Which of 12 crystals of space group I-42m has a density of 3.84 g/cm³, within 0.10 g/cm³? To answer this, we run r2SCAN+D4 calculations in the unnamed code, one candidate at a time.

Before the search, we collect the known mean atomic mass of every candidate in a table.

| candidate | mean atomic mass (u) |
|---|---|
| Zn3CdSe4 | 78.1 |
| In4CN2O | 64.4 |
| Al4CN2O | 20.5 |
| LiMg2InS4 | 37.3 |
| Zn2AlCuTe4 | 91.5 |
| Ga4CN2O | 41.9 |
| KMg2InS4 | 41.3 |
| KAg2AsO4 | 49.2 |
| Be2GaCuS4 | 34.9 |
| Mg2InAgS4 | 49.9 |
| Zn2AlAgO4 | 41.2 |
| Be2InCuS4 | 40.6 |

The choice follows a trend from earlier results. In crystals of space group I-42m, the density is mostly higher when the mean atomic mass is higher. The search opens with Be2GaCuS4, which gives 3.57 g/cm³. Because the result is too low, we move to a higher mean atomic mass and choose Be2InCuS4 (40.6 u). Its result is 3.87 g/cm³. That is close enough to 3.84 g/cm³, and the search ends with this crystal.